## Search over biaxial strain in the (010) plane for a given density of ZrTiSi4 (C2/m)

For ZrTiSi4 (C2/m), the biaxial strain in the (010) plane is sought at which the density equals 4.569 g/cm³ within 0.006 g/cm³. The search uses PBEsol as implemented in Quantum ESPRESSO. It should be borne in mind that the workflow permits runs at -1, -0.5, 0, +0.5 and +1 % alone.

The search begins at +1 %, where the value is 4.536 g/cm³.

It is known that stretching a crystal usually lowers its density. With the present value too low, the search therefore moves to +0.5 %, which returns 4.566 g/cm³. This is within tolerance of the target, so the search ends here.